Pressure as a route to a target volume per atom in Si2GeN4 (R3m)

At which pressure does the volume per atom of Si2GeN4 (R3m) reach 8.61 Å³, within 0.01 Å³? Calculations with LDA in VASP 6.6.1 answer this. Runs could be performed at 0, 2.5, 5, 7.5 and 10 GPa and at no other settings.

To begin with, a run at 0 GPa gives 8.69 Å³. The value so far was too high. Since pressure lowers the volume per atom, the next run moved to 5 GPa, which gave 8.54 Å³. Drawing a straight line through the last two results puts the target near 2.7 GPa, so the next run is at 2.5 GPa, the closest setting available. It gives 8.61 Å³. Since this is within the tolerance of the target value, the search was complete after three runs.